I looked for the pressure at which the volume per atom of CrMo3CN3 (Pm) reaches 9.38 Å³, within 0.01 Å³, by calculating it with PBEsol in Quantum ESPRESSO 7.5. Only 0, 1.5, 3 and 6 GPa can be used as settings.

Starting at 0 GPa, I obtain 9.46 Å³.

I found the value to be too high. As pressure lowers the volume per atom, the next setting to try was 1.5 GPa, and it gave 9.42 Å³.

A linear estimate from the last two points gives about 3.0 GPa, so I chose the nearest available setting, 3 GPa. This yields 9.39 Å³.

That is close enough to the target of 9.38 Å³, and no further runs were needed.